# The band gap across crystals that contain gallium and a match to the target

The question was which of these 12 crystals that contain gallium reaches a band gap of 0.245 eV, give or take 0.060 eV. I worked through them one by one with PBE in GPAW. The crystal structures I started from were relaxed with LDA. For guidance I used the known mean atomic mass of each candidate, given in this table.

```
candidate           mean atomic mass (u)
Y2AlGa2InN6 (P1)                   45.26
GaIn3O6 (R3)                       51.02
AlGa3AsN3 (P3m1)                   44.14
Ga6Sb2As3P (Pmm2)                  76.47
GaAlSb2 (F-43m)                    85.06
GaIn3SbP3 (R3m)                    78.61
GaIn5P6 (Pm)                       69.14
AlGaIn4N6 (P3m1)                   53.34
Al4GaP5 (Imm2)                     33.25
GaTlSe2 (I4/mcm)                  108.01
Ga3AsP2 (P3m1)                     57.67
Ga3In2AuBi6 (P3m1)                157.47
```

Among crystals that contain gallium, a higher mean atomic mass has mostly gone with a smaller band gap in earlier results. I let that steer which candidate to try. I started with Al4GaP5, whose band gap came out at 1.584 eV. Too high. Next I took GaIn3SbP3, whose mean atomic mass is higher (78.61 u), and got 0.207 eV. So this one fits, and I did not need to look further.